The goal is to find the strain along [001] under uniaxial stress at which the transverse strain of AlPtMo6 (Pm-3) comes to 0.28 %, give or take 0.05 %. The tool for this is SevenNet-0, run in SevenNet. The calculations could be run only at -2, -1, +1 and +2 %.

A first run at -2 % returns 0.52 %. A known effect guides the next step: a crystal that is stretched in one direction usually shrinks across it. The value so far is too high. So the search moves to +1 %. That run gives -0.22 %. Drawing a straight line through the last two results points to about -1.0 %. The closest setting we can use is -1 %. It gives 0.26 %. That counts as a match for 0.28 %. The search stops after three runs.